Target: a lattice parameter c of 10.84 Å for HfWS5 (I4mm), within 0.04 Å. Calculations with PBE in Quantum ESPRESSO search over pressure. The search is limited to runs at 0, 1, 2 and 3 GPa.

Run one: 0 GPa, with 11.56 Å. So far the result is too high, and pressure usually shortens the lattice parameters. The search therefore moves to 2 GPa: 11.14 Å.

A linear estimate from the last two runs puts the target near 3.4 GPa. The closest setting, 3 GPa, yields 10.85 Å. That meets the target: at 3 GPa, the result is 10.85 Å, against 10.84 Å, after three runs.